Controlling the volume per atom of Si5Ge4SnC2 (Pm) by biaxial strain in the (001) plane

Calculations with PET-OMAD-S in UPET serve to find the biaxial strain in the (001) plane that brings the volume per atom of Si5Ge4SnC2 (Pm) to 17.422 Å³, to within 0.010 Å³. Calculations are available only at -1.5, -1, -0.5 and 0 %, so the answer must be chosen from these settings.

The search begins at 0 % with a value of 17.504 Å³. The value so far is too high. Since stretching a crystal usually gives it more volume, the next run uses -0.5 %, which gives 17.419 Å³. This meets the target of 17.422 Å³ within the tolerance, and no further runs are needed. By interpolation, a value of precisely 17.422 Å³ is expected near -0.482 %.